Which biaxial strain in the (11-20) plane sets the density of LiHF2 (R-3m) to a given value

The aim is the biaxial strain in the (11-20) plane at which LiHF2 (R-3m) has a density of 2.25 g/cm³ (tolerance 0.01 g/cm³). Runs were done with PET-OMAD-S in UPET 0.3.1. The setting can only take the values 0, +1.5, +3 and +4.5 %.

At +3 % the result is 2.16 g/cm³. The last value is too low, and stretching a crystal usually lowers its density. The next setting is therefore +1.5 %, with a result of 2.21 g/cm³.

From a linear estimate the target lies at about +0.3 %, so next is 0 %, the closest available. It gives 2.25 g/cm³. That is within the tolerance of the target, so the search stops here after three runs.